## Selecting a crystal by density from crystals of space group Cmc2_1

Which of 9 crystals of space group Cmc2_1 has a density of 2.929 g/cm³, within 0.090 g/cm³? We calculate the density for one candidate at a time with PBE in GPAW.

We already know the mean atomic mass of each candidate. The values follow.

| candidate | mean atomic mass (u) |
|---|---|
| Al2GaAs3 | 58.1 |
| Si5Ge | 35.5 |
| PdPt2Te3 | 146.6 |
| Na2S3 | 28.4 |
| Li2S3 | 22.0 |
| Al3As2P | 43.6 |
| MgZnCdS2O | 47.0 |
| K2S3 | 34.9 |
| TiO2 | 26.6 |

The search draws on earlier results for crystals of space group Cmc2_1, which show that a higher mean atomic mass mostly comes with a higher density.

We start with TiO2, which gives 1.786 g/cm³. Since the value is too low, the next choice is Al3As2P, with a higher mean atomic mass of 43.6 u. The calculation returns 3.199 g/cm³. Joining the last two results by a straight line gives a mean atomic mass of roughly 40.4 u. We take Si5Ge (35.5 u), the nearest candidate left, and obtain 2.613 g/cm³. After three runs, the search stops without a crystal that meets the target of 2.929 g/cm³. The trend in the results and the guiding rule point to mean atomic mass between 35.5 u and 43.6 u. No remaining candidate lies in that interval. Al3As2P comes closest, with 3.199 g/cm³.